Calculations with HSE06@PBE in GPAW are used to find the biaxial strain in the (0001) plane at which the minimum direct gap of AlGaSbAs (R3m) comes to 0.90 eV, to within 0.02 eV. The underlying structures are those obtained from an earlier relaxation with PBEsol. Calculations are available only at -3, -1.5, 0, +1.5 and +3 %.

At 0 %, the starting point, the calculation gives 1.03 eV. Since the result exceeds the target and the direction of the dependence is not yet known, a further run follows at +3 %. The result there is 0.75 eV. A straight line through the two most recent results suggests the target near +1.4 %. The closest available setting is at +1.5 %, and there the value is 0.91 eV. This satisfies the tolerance. The search therefore ends, having required three runs in total.